Among 10 crystals of space group Cm, one is sought with a formation energy of -0.3253 eV/atom, within 0.0800 eV/atom. Since each formation energy must be calculated with SevenNet-l3i5 in SevenNet 0.13.0, the candidates are taken one by one. The volume per atom of each candidate is known from earlier calculations and is listed in the following table.

```
candidate       volume per atom (Å³)
In2SiSnO7                     13.842
GaInAsP                       25.035
ScAlGa2N4                      9.943
Ti7NiSi8                      14.690
MgZnSi2O6                      9.823
MgZnHg3Te5                    34.920
Sc4AlGa3In2N10                11.050
SiGe2Sn                       25.429
Zn3AlGa2In3O12                11.984
Sc3InO6                       12.735
```

Since earlier results for crystals of space group Cm show that a larger volume per atom mostly comes with a higher formation energy, the candidates are chosen with this in mind.

The first candidate is SiGe2Sn, and its formation energy comes out as 0.0618 eV/atom. Too high. We move to a smaller volume per atom and take GaInAsP, whose volume per atom is 25.035 Å³. The result is -0.3026 eV/atom. With this value the target of -0.3253 eV/atom is met within the tolerance, and this crystal is taken as the one sought.